### Pressure as a control on the lattice parameter a of ScS (rock salt)

We ask at which pressure the lattice parameter a of ScS (rock salt) reaches 5.0972 Å, within 0.0060 Å, and answer this with calculations using r2SCAN in the unnamed code. Runs are available at 0, 2, 4 and 8 GPa and at no other settings.

We begin at 0 GPa and obtain 5.2082 Å.

The value so far is too high. Since pressure usually shortens the lattice parameters, the search moves to 2 GPa, which gives 5.1770 Å.

From the last two runs, a linear estimate gives about 7.1 GPa. The nearest setting we can use is 8 GPa, which yields 5.0960 Å.

This is within the tolerance of the target value, so the search ends.